Out of 10 crystals of space group R3m, we want the one with an effective electron mass of 0.40 mₑ within 0.03 mₑ. The effective electron mass comes from PBEsol calculations in VASP 6.6.1, done candidate by candidate. Before starting, it helps to have the minimum direct gap of each candidate at hand. These values come from earlier calculations:

| candidate | minimum direct gap (eV) |
|---|---|
| Cs3RbLi2In2F12 | 5.40 |
| LiBrO3 | 3.56 |
| Ga6InN7 | 0.70 |
| Hf2CoAuSn2 | 0.97 |
| Mg4Te3Se | 1.88 |
| YAlGa2N4 | 1.35 |
| AlGaHgO4 | 0.50 |
| Rb2SeI3Cl3 | 1.48 |
| Si3SnO8 | 3.21 |
| Al5BiSb4 | 0.87 |

To pick candidates we lean on earlier results for crystals of space group R3m: those with a larger minimum direct gap mostly have a larger effective electron mass.

For Cs3RbLi2In2F12, the first candidate, the effective electron mass is 0.65 mₑ.

To bring the value down we choose a smaller minimum direct gap: Si3SnO8 has 3.21 eV and gives 0.77 mₑ.

With Si3SnO8 we went further from the target instead of closer. The minimum direct gap clearly does not decide everything, but we continue. To bring the value down we choose a smaller minimum direct gap: Rb2SeI3Cl3 has 1.48 eV and gives 0.41 mₑ.

This is within the tolerance, so the search ends with this crystal after three runs.